Target volume per atom for Mg (hcp): search over biaxial strain in the (0001) plane

This search targets a volume per atom of 23.5 Å³, within 0.1 Å³, for Mg (hcp), varying the biaxial strain in the (0001) plane. All runs use PBE in SIESTA. Runs can be performed at -2, -1, 0, +1 and +2 %, and at no other setting.

At 0 %, the first run yields 22.8 Å³. It is known that stretching a crystal usually gives it more volume. As the value was too low, the search moved to +1 %, and the result was 23.2 Å³. A linear estimate based on the last two runs points to about +1.8 %, and the nearest available setting, +2 %, yields 23.5 Å³. The result agrees with the target of 23.5 Å³ within the tolerance, so no further runs were made.